We determine the biaxial strain in the (0001) plane for which the strain normal to the plane of ZrSnSe2S2 (P3m1) comes to 0.98 %, within 0.10 %, by a sequence of calculations with r2SCAN+D3(BJ) in VASP. At settings other than -2.4, -1.2, +1.2 and +2.4 %, no runs could be done.

The search begins at +2.4 %, where the result is -1.50 %. It is known that a crystal that is stretched in a plane usually gets thinner across it. With the current value too low, the search therefore moves to +1.2 %, where the result is -0.73 %. A straight line fitted through the two latest points meets the target near -1.5 %. The closest setting available, -1.2 %, yields 0.69 %. The direction was correct, the step too small. Continuing to -2.4 % gives 1.35 %. Between the adjacent settings -2.4 % and -1.2 % the result passes the target of 0.98 % without either value lying within the tolerance. The nearest result is that of -1.2 %, 0.69 %. Interpolating linearly, the target would be reached at about -1.7 %.